The aim was a band gap of 4.086 eV for ZnBeO2 (P3m1), within 0.007 eV, by adjusting the biaxial strain in the (0001) plane. All runs were G0W0@PBE calculations in VASP 6.6.1. The structures had already been relaxed with PBE before any of these calculations. Bear in mind that the only settings available for runs are -1.5, -0.75, 0, +0.75 and +1.5 %.

To begin with I did a run at 0 % and got 4.056 eV. Since the result is below the target and one run says nothing about the direction, I ran a second calculation at +0.75 %, which came to 4.085 eV. That falls within the tolerance, so no further runs were needed.